Using PBE as run in GPAW, calculations are performed for AlP (zinc blende) at several values of the thickness of a film with (110) faces until its electron affinity lies within 0.004 eV of 4.447 eV. The calculations are possible at the settings 3.9, 7.7, 11.6 and 15.5 Å and at no others.

The initial run is made at 3.9 Å and gives 3.761 eV.

With the first run at an extreme setting and its value too low, all remaining choices lay on one side. Of these, 7.7 Å was taken next. Its result was 4.349 eV.

The direction of the last step was right, but its size was not sufficient. At 11.6 Å, further along, the calculation gives 4.446 eV.

The value now agrees with the target of 4.447 eV within the tolerance, and the search is complete after three runs.